### Selecting from crystals of space group R3m by minimum optical phonon frequency

We search 11 crystals of space group R3m for a minimum optical phonon frequency of 58.5 cm⁻¹, within 4.0 cm⁻¹, calculating one candidate at a time with r2SCAN in the unnamed code.

We begin from the mean nearest-neighbour distances obtained in earlier calculations, shown for each candidate in the table that follows.

| candidate | mean nearest-neighbour distance (Å) |
|---|---|
| Ga3B2Sb5 | 2.443 |
| Al2In3P5 | 2.438 |
| CuGeAsSe | 2.366 |
| Al7Sb2As2P3 | 2.445 |
| Ga4In3As7 | 2.492 |
| In4SbAsP2 | 2.607 |
| YSc3AlN5 | 2.231 |
| Mg2Cd3Te5 | 2.818 |
| Be3CdSeS3 | 2.180 |
| Zn2Cd2TeS3 | 2.441 |
| TiMoN | 2.081 |

Since earlier results for crystals of space group R3m show that a larger mean nearest-neighbour distance mostly comes with a lower minimum optical phonon frequency, we choose the next candidate with this in mind.

TiMoN is calculated first, and its minimum optical phonon frequency is 193.1 cm⁻¹. That is too high, so the next candidate should have a larger mean nearest-neighbour distance: In4SbAsP2, with 2.607 Å, which gives 32.2 cm⁻¹. On a straight line through the last two points, the target corresponds to a mean nearest-neighbour distance of about 2.521 Å. We therefore take Ga4In3As7, whose mean nearest-neighbour distance of 2.492 Å is the closest left, and obtain 29.8 cm⁻¹. The result for Ga4In3As7 moved away from the target, against the rule of thumb, so the mean nearest-neighbour distance is not all that counts. The search continues nonetheless. Since the result is below the target, we turn to a crystal with a smaller mean nearest-neighbour distance, namely CuGeAsSe (2.366 Å). It gives 56.6 cm⁻¹. The search is thus finished after four runs, since this crystal is the one we set out to find.